Locating a specified Debye temperature among crystals that contain nickel

Among 10 crystals that contain nickel, the search looks for one with a Debye temperature of 511.64 K, within 10.00 K. Each candidate is calculated separately with LDA in SIESTA. The table below collects the mean nearest-neighbour distance of all candidates, as obtained in earlier calculations.

```json
[
  {"candidate": "Mg3NiO4", "structure": "Pm-3m", "mean nearest-neighbour distance (Å)": 2.07},
  {"candidate": "ScNiP", "structure": "half-Heusler", "mean nearest-neighbour distance (Å)": 2.41},
  {"candidate": "NiPtMo", "structure": "Imm2", "mean nearest-neighbour distance (Å)": 2.60},
  {"candidate": "ScNiSb", "structure": "half-Heusler", "mean nearest-neighbour distance (Å)": 2.59},
  {"candidate": "NiPtTe2", "structure": "R3m", "mean nearest-neighbour distance (Å)": 2.53},
  {"candidate": "NiRu", "structure": "P4/mmm", "mean nearest-neighbour distance (Å)": 2.54},
  {"candidate": "Ni2RuGe6", "structure": "P-3m1", "mean nearest-neighbour distance (Å)": 2.45},
  {"candidate": "Ni3Sn", "structure": "Cu3Au type", "mean nearest-neighbour distance (Å)": 2.58},
  {"candidate": "YNiBi", "structure": "half-Heusler", "mean nearest-neighbour distance (Å)": 2.74},
  {"candidate": "FeNi3", "structure": "Cu3Au type", "mean nearest-neighbour distance (Å)": 2.44}
]
```

Among crystals that contain nickel, a larger mean nearest-neighbour distance mostly goes with a lower Debye temperature, according to earlier results. This guides the choice of candidates. The first candidate is ScNiSb, with a Debye temperature of 416.41 K. Too low. The next candidate, NiRu, has a smaller mean nearest-neighbour distance of 2.54 Å and gives 513.48 K. This crystal meets the target of 511.64 K, found after two runs.